At which biaxial strain in the (001) plane does the maximum zone-centre phonon frequency without LO shift of YCuSO (Pmm2) equal 460 cm⁻¹, within 3 cm⁻¹? The question is answered by PBEsol calculations in Quantum ESPRESSO. The setting can take only the values 0, +0.8, +1.6 and +2.4 %, and no others are available for calculation.

At +2.4 %, the first run yields 422 cm⁻¹. The value from the first run was too low, and that run already used an extreme setting. So the search can only go one way. +0.8 % comes next and gives 461 cm⁻¹.

This satisfies the tolerance. In total the search comprised two runs. Interpolation between the runs places exactly 460 cm⁻¹ at about +0.841 %.